We search for the biaxial strain in the (11-20) plane that brings the density of Ta3SnS6 (P6_3/mcm) to 6.94 g/cm³ within 0.02 g/cm³, using PBEsol in VASP 6.6.1. Runs are available at -2, -1, 0, +1 and +2 % and at no other setting.

We start at 0 % and obtain 6.88 g/cm³. The value so far is too low. Since stretching a crystal usually lowers its density, the search moves to -2 %, which gives 7.11 g/cm³.

The runs at -2 % and 0 % enclose the target. We choose -1 % in between and obtain 6.99 g/cm³. No available setting meets the tolerance. The neighbouring settings -1 % and 0 % bracket the target of 6.94 g/cm³, yet both miss it. Of the two, -1 % comes closest at 6.99 g/cm³. Linear interpolation places the target at about -0.5 %.

The table below lists every run described above, in the order we carry them out.

```
strain (%)  density (g/cm³)
0                      6.88
-2                     7.11
-1                     6.99
```